# Finding the thickness of a film with (110) faces that gives AlSb (zinc blende) a chosen surface energy

For AlSb (zinc blende), we search for the thickness of a film with (110) faces that brings the surface energy to 0.547 J/m², accepting any result within 0.001 J/m². All runs use PBE in Quantum ESPRESSO. Runs are available at 4.4, 8.8, 13.2 and 17.6 Å and at no other settings.

Starting at 8.8 Å, we get a result of 0.538 J/m².
That is below the target. To learn which way to go we need a second point, and at 17.6 Å the result is 0.547 J/m².
The result is close enough to the target of 0.547 J/m², and no further runs are needed.